## Search among films with (100) faces for a target ionisation energy

The task is to find which of 9 films with (100) faces has an ionisation energy of 5.173 eV, to within 0.100 eV. The ionisation energy is calculated for one candidate at a time with PBE in CP2K 2026.2. Before these calculations, all structures had been relaxed using PBEsol. Previous calculations provide the band gap for each candidate, as follows.

| candidate | crystal structure | film | band gap (eV) |
|---|---|---|---|
| Al3In2AsP4(100) | Imm2 | 8.0 Å | 1.4 |
| Ga3In2As5(100) | C2 | 9.2 Å | 0.7 |
| HfGeO4(100) | Cmmm | 6.5 Å | 1.6 |
| ZnCl2(100) | Pna2_1 | 6.4 Å | 4.4 |
| Hg5TeSe2S2(100) | Imm2 | 4.3 Å | 0.9 |
| Ga2In3Sb5(100) | C2 | 10.1 Å | 0.8 |
| Ga5SbAs2P2(100) | I-4m2 | 8.0 Å | 0.6 |
| BaCO3(100) | C2/m | 6.7 Å | 3.9 |
| NbAlO4(100) | C2/m | 5.8 Å | 3.6 |

Past results for films with (100) faces suggest that a larger band gap mostly means a higher ionisation energy, and this is used to guide the search. The first candidate is Ga3In2As5(100), with an ionisation energy of 4.622 eV. The value falls short of the target. We therefore moved to Al3In2AsP4(100), whose band gap is larger at 1.4 eV, and obtained 5.689 eV. The last two results, joined by a straight line, point to a band gap of about 1.1 eV. Hg5TeSe2S2(100), with 0.9 eV, is the closest remaining candidate and gives 5.115 eV. That matches the target of 5.173 eV, so this is the crystal being looked for.